Among 11 crystals of space group P-4m2 that contain selenium, I am looking for one with a maximum zone-centre phonon frequency without LO shift of 191.4 cm⁻¹, within 8.0 cm⁻¹. I calculate the maximum zone-centre phonon frequency without LO shift one candidate at a time with r2SCAN in the unnamed plane-wave code.

For every candidate I already have the mean atomic mass, given in this table.

<table>
<tr><th>candidate</th><th>mean atomic mass (u)</th></tr>
<tr><td>Sc3AgAs2Se2</td><td>69</td></tr>
<tr><td>Zn4Te3Se</td><td>90</td></tr>
<tr><td>Al3CuAs2Se2</td><td>57</td></tr>
<tr><td>ZnCdSe2</td><td>84</td></tr>
<tr><td>Al3CuP2Se2</td><td>46</td></tr>
<tr><td>Zn3CdSe4</td><td>78</td></tr>
<tr><td>Zn2SeS</td><td>60</td></tr>
<tr><td>LiAl3As2Se2</td><td>49</td></tr>
<tr><td>Ca2CdSe2F2</td><td>56</td></tr>
<tr><td>Al3AgAs2Se2</td><td>62</td></tr>
<tr><td>InCuSe2</td><td>84</td></tr>
</table>

I used a trend from earlier results for crystals of space group P-4m2 that contain selenium. Those with a higher mean atomic mass mostly have a lower maximum zone-centre phonon frequency without LO shift.

I started with Zn2SeS. Its maximum zone-centre phonon frequency without LO shift comes out as 285.4 cm⁻¹.

The value is above the target. I therefore chose Zn3CdSe4, with its higher mean atomic mass of 78 u, and got 230.6 cm⁻¹.

Above target, so the next candidate is ZnCdSe2, with a higher mean atomic mass of 84 u. It gives 196.4 cm⁻¹.

I therefore ended the search here, since this is the crystal I set out to find.